### Screening films with (010) faces to match a target surface energy

Which of 10 films with (010) faces had a surface energy of 1.3 J/m², within 0.1 J/m²? To find out, we calculated the surface energy of one candidate at a time, using PET-MAD-S 1.6+D3(BJ) in UPET 0.3.1.

For each candidate, the mean nearest-neighbour distance was available from earlier calculations, and we gathered these values into the table below.

| candidate | crystal structure | film | mean nearest-neighbour distance (Å) |
|---|---|---|---|
| ZnCd2Te3(010) | Imm2 | 13.5 Å | 2.687 |
| Zn4TeSeS2(010) | Cm | 8.1 Å | 2.336 |
| SrF2(010) | Pnma | 5.7 Å | 2.361 |
| Cd4SeS3(010) | Cm | 4.2 Å | 2.475 |
| AlIn2As2P(010) | Cm | 6.2 Å | 2.450 |
| AlGa3Bi2As2(010) | Cm | 10.8 Å | 2.516 |
| AlGa5P6(010) | Cm | 11.5 Å | 2.328 |
| Zn3TeSeS(010) | Cm | 4.1 Å | 2.331 |
| ZrHfO4(010) | P2_1/m | 3.4 Å | 1.966 |
| MgSiN2(010) | Pna2_1 | 9.7 Å | 1.784 |

Among films with (010) faces, a larger mean nearest-neighbour distance had mostly gone together with a lower surface energy in earlier results. This pattern helped us decide which candidate to try.

1. The first candidate was AlGa3Bi2As2(010), and its surface energy came out as 0.6 J/m².
2. The result was below the target. We therefore picked AlGa5P6(010), with a smaller mean nearest-neighbour distance of 2.328 Å, and got 1.0 J/m².
3. This was too low, so next we chose a crystal with a smaller mean nearest-neighbour distance: ZrHfO4(010), whose mean nearest-neighbour distance is 1.966 Å. It gave 1.4 J/m².

This crystal met the target of 1.3 J/m² within the tolerance, so we stopped.